Strontium-doped crystals: matching a target change in volume per atom

Among 10 strontium-doped crystals, one with a change in volume per atom of 4.2 % is sought. The tolerance is 0.2 %. Candidates are calculated one after the other with r2SCAN in the unnamed plane-wave code. Each candidate already has a calculated distance to the site's neighbours. The values are as follows.

```
candidate  crystal structure                                                              defect  mean distance to neighbours (Å)
MoP                  WC type                                          Sr-doped, cell of 36 atoms                             2.66
CaCu2O3                 Pmmn                                          Sr-doped, cell of 48 atoms                             2.53
LaHg2                 P6/mmm  Sr-doped, −3% biaxial strain in the (0001) plane, cell of 36 atoms                             3.53
BaCaTi2O6               Amm2                                          Sr-doped, cell of 40 atoms                             2.79
TiO2                P4_2/mnm                                          Sr-doped, cell of 48 atoms                             2.34
KHg2                    Imma                                          Sr-doped, cell of 24 atoms                             3.79
CaAl2Ni3              P6/mmm                                          Sr-doped, cell of 36 atoms                             3.20
LaSi2               I4_1/amd                                          Sr-doped, cell of 30 atoms                             3.27
LaN3O6                   R3m                                          Sr-doped, cell of 50 atoms                             2.66
Y2Si2O7                 C2/m                                          Sr-doped, cell of 33 atoms                             2.53
```

The candidates are strontium-doped crystals. For such strontium-doped crystals, earlier results link a larger distance to the site's neighbours with a smaller change in volume per atom in most cases. The choice relies on this link. The search starts with Sr-doped LaSi2. The result is 0.4 %. This lies below the target. The search moves to a smaller distance to the site's neighbours. The candidate is Sr-doped TiO2 (2.34 Å), and it gives 4.2 %. This is the crystal sought. The search is complete.